**Screening crystals that contain gold for a wanted density of states near the Fermi level**

Question: which of 13 crystals that contain gold has a density of states near the Fermi level of 0.425 states/eV per atom, within 0.010 states/eV per atom? The density of states near the Fermi level is calculated for one candidate at a time, with PBEsol+D3(BJ) in GPAW 26.7.0. The crystal structures were relaxed beforehand with PBEsol.

Known mean atomic masses of the candidates:

```
candidate,mean atomic mass (u)
AuBiSe2 (P3m1),141
GaAuO2 (P6_3/mmc),75
InCuAu2Sn2 (Immm),135
AuBiTe2 (P3m1),165
La2Au4HgGe (R-3m),167
InAuO2 (R-3m),86
Cs2AgAuCl6 (Fm-3m),78
InAuSe2 (R-3m),117
AlGaAu (half-Heusler),98
AuBi2Sb2 (Aea2),172
CuAu3Sn4 (C2/m),141
In4AgAuSn4 (C2),124
CuAuSb (Pmm2),127
```

For crystals that contain gold, earlier results link a higher mean atomic mass with a higher density of states near the Fermi level in most cases. Candidates are picked with this in mind.

The first calculation, for AlGaAu, gives 0.290 states/eV per atom.

The result is below target. Next comes InCuAu2Sn2, whose mean atomic mass is higher at 135 u, and it gives 0.373 states/eV per atom.

The last two results, joined by a straight line, point to a mean atomic mass of about 158 u. Taking AuBiTe2, at 165 u, gives 0.294 states/eV per atom.

For AuBiTe2 the value went the wrong way. The mean atomic mass alone does not decide the outcome. To bring the value up, AuBi2Sb2 is chosen (mean atomic mass 172 u, higher). Result: 0.421 states/eV per atom.

That matches. Search done after four runs.